Using Quantum ESPRESSO 7.5 at the PBEsol level, we search for the biaxial strain in the (001) plane that brings the volume per atom of SrCaTiMnO6 (Pmmm) to 11.24 Å³ within 0.02 Å³. Runs are available at -1.5, -0.75, 0, +0.75 and +1.5 % and at no intermediate values.

Initially, at 0 %, the value is 11.02 Å³. At this stage the result is too low. It is known that stretching a crystal usually gives it more volume. The search therefore moves to +0.75 %, which yields 11.13 Å³. Next comes +1.5 %, the setting closest to the linear estimate of about +1.50 %. It gives 11.24 Å³. This lies within the tolerance of the target, so the search ends after three runs.